Here the density of CuAuSn2 (P-3m1) should come out at 10.259 g/cm³, within 0.007 g/cm³. The unknown is the strain along [1-100] under uniaxial stress. We search for it with PBEsol runs in VASP 6.6.1. Only a fixed set of settings is allowed: -3, -1.5, 0, +1.5 and +3 %.

The first run is at -1.5 %. It gives 10.218 g/cm³.

The current value is too low. It is known that stretching a crystal usually lowers its density. This points towards -3 %, which gives 10.258 g/cm³.

The result falls within the tolerance. No further runs are needed.